I am searching for the biaxial strain in the (11-20) plane that brings the volume per atom of IrRu3 (P-3m1) to 13.34 Å³, within 0.04 Å³. Each run is a PBEsol calculation in VASP 6.6.1. The settings open to me are -2, -1, 0, +1 and +2 %, and nothing else.

First setting tried: 0 %. Result: 13.51 Å³. So far the result is too high. I know that stretching a crystal usually gives it more volume, so the next setting to try was −1 %. It gave 13.33 Å³.

Close enough to 13.34 Å³. Search done. For exactly 13.34 Å³, interpolation between runs gives a setting of about −0.94 %.